**Ti4Si7Ge (C2): strain along [001] under uniaxial stress required for a specified volume per atom**

Target: a volume per atom of 14.311 Å³ for Ti4Si7Ge (C2), within 0.020 Å³. Setting varied: strain along [001] under uniaxial stress. Each run is calculated with PBEsol in VASP 6.6.1. The workflow accepts 0, +1, +2 and +3 % as settings and no others.

At 0 %, the first run yields 14.005 Å³. +2 % is chosen next because the value is too low and stretching a crystal usually gives it more volume. The calculation returns 14.207 Å³. The linear estimate from the last two runs is about +3.0 %. The run at +3 %, the closest available setting, gives 14.311 Å³. This value is close enough to the target, and the search stops here.